## Target density of In3Os (P4_2/mnm): scan over share of Os replaced by Fe

We searched for the share of Os replaced by Fe that brought the density of In3Os (P4_2/mnm) to 9.110 g/cm³, within 0.090 g/cm³, using PET-OMat-S calculations in UPET. Calculations were possible only at 0, 25, 50 and 100 %, so the search was restricted to these settings.

We started at 100 %, which gave 7.826 g/cm³. The opening run sat at one end of the range of settings, and its result was too low. That left settings on one side only, and the run at 50 % that followed gave 8.674 g/cm³. A linear estimate from the last two runs put the target at about 24 %, so we ran at 25 %, the closest setting available. It gave 9.116 g/cm³. The value fell within the tolerance around the target of 9.110 g/cm³, which ended the search.